**Tuning the volume per atom of FePt3 (P4/mmm) by changing the biaxial strain in the (001) plane**

The task was to find the biaxial strain in the (001) plane that brought the volume per atom of FePt3 (P4/mmm) to 14.900 Å³, within 0.008 Å³. Each run was a SevenNet-l3i5 calculation done in SevenNet. We restricted ourselves to 0, +0.5, +1 and +1.5 %, because no calculations could be carried out at any other setting.

As a starting point we chose 0 %. The result was 14.793 Å³.

We were too low at this stage. Since stretching a crystal usually gives it more volume, we moved to +0.5 %, on the side that should correct this. That run gave 14.851 Å³.

We drew a straight line through the last two results. It crossed the target at about +0.92 %, so we ran the nearest available setting, +1 %, and got 14.902 Å³.

That result fell within the tolerance of the target, and we ended the search after three runs.